At which strain along [001] under uniaxial stress does the volume per atom of Zr2HfN3 (C2/m) reach 11.537 Å³, within 0.008 Å³? To answer this, we ran PBEsol calculations in CP2K. The available runs cover -3, -2, -1 and 0 %, and nothing in between or beyond.

The search begins at 0 %, with a result of 11.643 Å³. So far the result is too high. We know that stretching a crystal usually gives it more volume, so the search moves to −2 %. That run gives 11.539 Å³. It is within the tolerance, so the search is done after two runs.